Looking for the biaxial strain in the (001) plane that puts the maximum zone-centre phonon frequency without LO shift of Sr2TiNbO6 (P4/mmm) at 814.78 cm⁻¹ to within 10.00 cm⁻¹, using PBEsol calculations in the unnamed plane-wave code. The available settings are limited to -3, -1.5, 0 and +3 %, and the answer must be sought among these.

Starting point 0 %, result 748.62 cm⁻¹. Too low so far. To see which direction helps, a second run at −1.5 %: 808.08 cm⁻¹. This falls within the tolerance of the target, and the search ends after two runs.